The strain along [110] under uniaxial stress at which the transverse strain of Pt6PbSb (P4/mmm) equals -0.499 %, to within 0.070 %, is found by calculations in VASP with PBE. Only the following settings are available for calculation: -1.5, -0.75, +0.75 and +1.5 %.

At -1.5 %, the first run yields 0.622 %.

With the value too high, the next setting is chosen on the side indicated by physics: a crystal that is stretched in one direction usually shrinks across it. This gives -0.75 %, with the result 0.310 %.

A line through the last two points meets the target at about +1.19 %. The run at +1.5 %, the nearest setting, yields -0.647 %.

The results at -0.75 % and +1.5 % bracket the target. A run at +0.75 %, which lies between them, gives -0.317 %.

Between +0.75 % and +1.5 % there is no further setting, and the target -0.499 % falls between their results. Neither is within the tolerance. The best available setting is +1.5 %, which gives -0.647 %. Interpolating linearly gives an estimate of about +1.16 %.